## Which of the films that contain tellurium came closest to the wanted ionisation energy

In this example we had 10 films that contain tellurium and wanted to find one with an ionisation energy of 5.810 eV, within 0.050 eV. We calculated the ionisation energy with r2SCAN+rVV10 in VASP, one candidate at a time. The structures used here came from an earlier relaxation with PBE.

The following table shows the band gap for each candidate, taken from earlier calculations.

| candidate | crystal structure | film | band gap (eV) |
|---|---|---|---|
| Tl2CdSnTe4(100) | I-42m | 4.3 Å | 0.9 |
| Ge2Sb2Te5(010) | Cm | 12.2 Å | 0.6 |
| MgZnTe2(11-20) | P3m1 | 8.9 Å | 2.7 |
| GeSnTeSe(11-20) | R3m | 19.1 Å | 0.6 |
| Zn4TeSe2S(11-20) | P3m1 | 4.1 Å | 3.2 |
| Mg2BeCd2Te5(11-20) | R3m | 9.0 Å | 2.4 |
| CdTe(10-10) | wurtzite | 16.2 Å | 1.4 |
| BaTe(110) | rock salt | 12.5 Å | 1.5 |
| Pb5TeS4(110) | C2/m | 8.2 Å | 1.4 |
| PbTe(001) | rock salt | 16.4 Å | 1.1 |

Among films that contain tellurium, a larger band gap had mostly gone together with a higher ionisation energy in earlier results. This pattern helped us decide which candidate to try.

Our first calculation was for Tl2CdSnTe4(100), which gave 5.400 eV. The result was below the target. We therefore picked CdTe(10-10), with a larger band gap of 1.4 eV, and got 5.583 eV. Since the value was too low, the next candidate needed a larger band gap. We took Mg2BeCd2Te5(11-20) (2.4 eV), which gave 5.830 eV. That was close enough, and we had found the crystal we were after.